Biaxial strain in the (0001) plane as a control on the maximum zone-centre phonon frequency without LO shift of NaN3 (R-3m)

We ask at which biaxial strain in the (0001) plane the maximum zone-centre phonon frequency without LO shift of NaN3 (R-3m) reaches 2245.33 cm⁻¹, within 1.00 cm⁻¹, and answer with PBEsol calculations in VASP. We restrict the search to -1.6, -0.8, 0, +0.8 and +1.6 %, since these are the only settings at which a run is possible.

We begin at 0 %, which gives 2250.74 cm⁻¹. That is too high, and one run does not show which way to go, so we try -1.6 %. It gives 2261.83 cm⁻¹. The last two runs, joined by a straight line, put the target at about +0.78 %. We take +0.8 % as the nearest setting and find 2245.48 cm⁻¹. The result matches 2245.33 cm⁻¹ within the tolerance, which ends the search.